Target: longitudinal speed of sound of 2.7 km/s, tolerance 0.1 km/s. Candidates: 11 crystals that contain platinum. Method: PET-MAD-S 1.6. Program: UPET 0.3.1. Calculations are made one candidate at a time. Values of volume per atom for all candidates are available from earlier calculations and are given in the table.

```
candidate   structure  volume per atom (Å³)
InPt6Bi        P4/mmm                 16.94
Ti2Pt2SiGe        R3m                 17.16
CsKPt4Se6         R3m                 27.57
PtPb4            Ccce                 28.16
Pt2PN3           P2_1                 10.98
Pt2BiN3          P2_1                 15.61
Cd3PtTeSe3     P4/mmm                 22.79
PtPb3TeSe3     P4/mmm                 27.50
PdPt3Si3Ge         Pm                 15.36
Pt4Te3SeS4        R3m                 24.34
Cs2Pd2PtS4       Fmmm                 27.21
```

The choice is guided by earlier results for crystals that contain platinum: in these, the longitudinal speed of sound is mostly lower where the volume per atom is larger.

The first candidate is Pt2PN3. Its longitudinal speed of sound is 6.0 km/s.

The value is too high. PtPb4, with its larger volume per atom of 28.16 Å³, is calculated next and yields 2.2 km/s.

From a linear estimate, the target corresponds to a volume per atom near 25.90 Å³. Cs2Pd2PtS4, with 27.21 Å³, is the nearest remaining choice and gives 2.7 km/s.

This crystal is the one sought, and the search ends.